Using PBE in Quantum ESPRESSO, we determined the pressure required for the Fermi velocity of ScRu (CsCl type) to equal 5.177 ×10⁵ m/s within 0.030 ×10⁵ m/s. Runs are available at 0, 4, 8, 12 and 16 GPa and at no other settings.

We began at 12 GPa, which yielded 5.641 ×10⁵ m/s.
With the value too high and only one run available, the direction was uncertain, so a second calculation was carried out at 16 GPa. It gave 5.792 ×10⁵ m/s.
A straight line through the last two points reaches the target at about -0.3 GPa. The nearest available setting is 0 GPa, which gave 5.160 ×10⁵ m/s.
With this value inside the tolerance, the search was concluded.